Which of the crystals that contain antimony has the band gap we want

I used PW91 in ABINIT to find which of 11 crystals that contain antimony reaches a band gap of 0.28 eV. The tolerance was 0.04 eV, and each run covered one candidate. The crystal structures had been relaxed beforehand with PBE, a different method from the one used here.

For all candidates, the mean atomic mass is known beforehand:

| candidate | mean atomic mass (u) |
|---|---|
| MnCu3Sb2 (P4mm) | 81.52 |
| Al3GaSb2AsP (Pm) | 62.51 |
| InAlSb2 (R3m) | 96.33 |
| B4SbP3 (P-43m) | 32.24 |
| Al3GaSbAs2P (Amm2) | 56.66 |
| Al3GaSb3P (Amm2) | 68.37 |
| GaInSb2 (P3m1) | 107.02 |
| InAuSb2 (P3m1) | 138.83 |
| B4SbAs3 (P-43m) | 48.72 |
| GaSbAs2 (P-4m2) | 85.33 |
| AlGaIn2Sb4 (P-42m) | 101.67 |

For crystals that contain antimony, earlier results link the two properties in opposite directions. Those with a higher mean atomic mass mostly have a smaller band gap. I picked candidates on that basis.

I started with GaInSb2, which gives 0.00 eV.

The result is below the target. I moved to a crystal with a lower mean atomic mass, MnCu3Sb2 with 81.52 u. It comes out at 0.00 eV.

Too low, so I picked Al3GaSb2AsP, whose mean atomic mass is lower at 62.51 u. Its result is 0.27 eV.

That matches the target of 0.28 eV. The search ends with this crystal, after three runs.